Dependence of the minimum optical phonon frequency of InP (wurtzite) on shear strain between [11-20] and [0001]

At which shear strain between [11-20] and [0001] does the minimum optical phonon frequency of InP (wurtzite) equal 71.2 cm⁻¹, within 0.8 cm⁻¹? Vashishta calculations in LAMMPS 22 Jul 2025 are used to answer this. Runs are available at 0, +1.5, +3 and +4.5 % and at no intermediate or further settings.

The first calculation is done at +1.5 % and gives 73.6 cm⁻¹. Too high a value was obtained. With only one run the direction is unknown, so a second one is done at +3 %. It gives 71.6 cm⁻¹. This is within the tolerance, so the search ends after two runs.